Using VASP 6.6.1 with HSEsol, we calculate the electron affinity of 11 films with (11-20) faces, one at a time, looking for a value of 0.98 eV within 0.05 eV. Before these calculations, all structures were relaxed using PBEsol.

The following table gives the band gap for each candidate, as found in earlier calculations.

| candidate | crystal structure | film | band gap (eV) |
|---|---|---|---|
| GaIn2As3(11-20) | P3m1 | 4.2 Å | 2.16 |
| Sn2TeSe(11-20) | R-3m | 4.3 Å | 1.59 |
| Ge(11-20) | P6_3/mmc | 8.0 Å, H-capped | 2.04 |
| BiSb(11-20) | R3m | 8.9 Å | 0.31 |
| Pb2TeS(11-20) | R-3m | 4.4 Å | 2.11 |
| Na4H2ClF(11-20) | – | 7 Å, F at the surface | 3.68 |
| Ga3SbAsP(11-20) | P3m1 | 6.1 Å | 0.73 |
| CdHgSeS(11-20) | R3m | 8.5 Å | 1.82 |
| CdHg2Te3(11-20) | P3m1 | 9.2 Å | 1.45 |
| AlIn2Sb2As(11-20) | P3m1 | 4.4 Å | 1.96 |
| Zn2TeSe(11-20) | P3m1 | 10.3 Å | 2.55 |

In earlier results for films with (11-20) faces, crystals with a larger band gap have usually had a smaller electron affinity. The search makes use of this trend. The first candidate is BiSb(11-20), whose electron affinity comes out at 4.29 eV. To bring the value down, we pick a crystal with a larger band gap: Zn2TeSe(11-20), at 2.55 eV. This gives 3.40 eV. Too high. A larger band gap should help, so Na4H2ClF(11-20) is next, with a band gap of 3.68 eV. It gives 1.00 eV. This crystal meets the requirement, so no further candidates need to be checked.